The target is a maximum zone-centre phonon frequency without LO shift of 773.2 cm⁻¹ for Ba2ScNbO6 (Fm-3m), with a tolerance of 3.0 cm⁻¹. The setting varied is biaxial strain in the (001) plane, and each point is calculated with PBEsol in VASP. The accessible settings are limited to -1.6, -0.8, 0, +0.8 and +1.6 %.

The first run, at 0 %, gives 794.1 cm⁻¹.

The value is too high, but a single point gives no direction. At −1.6 % the result is 824.4 cm⁻¹.

By a linear estimate, the target lies at about +1.10 %. The next run uses +0.8 %, the nearest available, and gives 781.8 cm⁻¹.

A straight line through the last two results puts the target near +1.28 %. We run the nearest available setting, +1.6 %, and get 773.7 cm⁻¹.

That matches the target of 773.2 cm⁻¹ within the tolerance, and the search stops here.